Searching crystals of three elements for a target density

Which of these 10 crystals of three elements has a density of 7.82 g/cm³, within 0.20 g/cm³? I calculated the density with PBE in VASP, one candidate at a time.

I had the mean atomic mass for every candidate beforehand. Here it is:

```
candidate  structure  mean atomic mass (u)
Ga3InAs4        Pmm2                    78
MgCd3Te4       P-43m                   109
ScAl3N4         P3m1                    23
LaIrB3          I4mm                    73
ZrWSe3          R-3m                   102
Zr2Pd2Te3      P-3m1                   111
GaInO             P1                    67
K3ScBr6        Fm-3m                    64
SiTeS         P4/mmm                    63
Sr3CuH2        P-62m                    55
```

The choice follows a trend seen earlier among crystals of three elements, where a higher mean atomic mass mostly goes with a higher density.

I started with ScAl3N4, which gives 3.39 g/cm³. Too low. I moved to Ga3InAs4, whose mean atomic mass is higher at 78 u, and got 5.14 g/cm³. To bring the value up I chose Zr2Pd2Te3, with a higher mean atomic mass (111 u). It gives 7.85 g/cm³. That matches the target of 7.82 g/cm³ within the tolerance, so this crystal is the one, found after three runs.